Which of 8 crystals of space group Pnnm has a static permittivity of 6.8, within 0.2? The static permittivity is calculated with r2SCAN+D4 in the unnamed plane-wave code, one candidate at a time. The table lists the minimum direct gap for each candidate, taken from earlier calculations.

| candidate | minimum direct gap (eV) |
|---|---|
| CaI2 | 3.939 |
| InSe | 1.640 |
| AlSe | 1.940 |
| CaF2 | 7.623 |
| CaBr2 | 5.149 |
| CaCl2 | 6.072 |
| GaS | 2.516 |
| GaSe | 2.081 |

Within crystals of space group Pnnm, minimum direct gap and static permittivity mostly move in opposite directions in earlier results, with a larger minimum direct gap giving a lower static permittivity. This guides which candidate comes next. The first calculation, for CaI2, gives 7.1. Too high, so the search moves to a larger minimum direct gap. CaBr2, at 5.149 eV, gives 6.8. Its result matches the target of 6.8 within the tolerance, and the search stops after two runs.